Among 8 films with (11-20) faces, the task is to identify a crystal whose electron affinity equals 3.6 eV within 0.1 eV. Each candidate in turn is calculated with SCAN in VASP 6.6.1. The geometries were taken from an earlier relaxation with PBEsol.

For each candidate, the band gap is already known from earlier calculations. These values are listed below.

```
candidate,crystal structure,film,band gap (eV)
Ga5In3Sb2N10(11-20),–,"8 Å, Sb at the surface",1.6
Al3SbAs2(11-20),P3m1,10.3 Å,0.7
Zn2TeSe(11-20),P3m1,10.3 Å,2.1
Mg2AsI(11-20),P3m1,6.2 Å,1.2
LaYS3(11-20),P3m1,9.0 Å,2.6
AlIn2AsP2(11-20),P3m1,8.2 Å,1.5
BiP(11-20),R3m,6.1 Å,0.4
Na4H2ICl(11-20),–,"7 Å, I at the surface",3.9
```

Earlier results for films with (11-20) faces indicate that a larger band gap mostly goes together with a smaller electron affinity. The choice of candidates was based on this.

For Mg2AsI(11-20), the first candidate, the electron affinity is 3.8 eV. The value exceeds the target, and the search therefore moves to a larger band gap. For AlIn2AsP2(11-20), with a band gap of 1.5 eV, the result is 4.0 eV. For AlIn2AsP2(11-20), the value moved away from the target rather than towards it. The band gap therefore does not determine the outcome on its own, and the search goes on. With the result too high, Zn2TeSe(11-20) is chosen next for its larger band gap of 2.1 eV. It gives 3.5 eV. Since this lies within the tolerance, the crystal in question is the one sought, and the search stops after three runs.